The target is a minimum direct gap of 0.736 eV for FeOF (Pmn2_1), within 0.009 eV. The setting to vary is biaxial strain in the (001) plane. Each run uses PBEsol in GPAW. The settings at which a calculation may be performed are restricted to -3.6, -2.4, -1.2 and 0 %.

The search begins at −2.4 %. There the value is 0.798 eV.

Too high so far. One point cannot show the trend. The next run is at −3.6 %, and it gives 0.735 eV.

The target is met within the tolerance. That ends the search after two runs.